This search looks for the pressure that brings the mean nearest-neighbour distance of HfAl3 (I4/mmm) to 2.7725 Å, within 0.0030 Å, using r2SCAN in VASP. Calculations are available at 0, 2.5, 5 and 10 GPa and at no other settings.

First run at 0 GPa gives 2.8101 Å. Current result too high, and pressure usually brings the atoms closer together, so the search moves to 2.5 GPa. Result: 2.7916 Å. The last two runs give a linear estimate of about 5.1 GPa. Nearest available: 5 GPa, with 2.7744 Å. This is within the tolerance, so the search ends.

Full run list, in order:

| pressure (GPa) | mean nearest-neighbour distance (Å) |
|---|---|
| 0 | 2.8101 |
| 2.5 | 2.7916 |
| 5 | 2.7744 |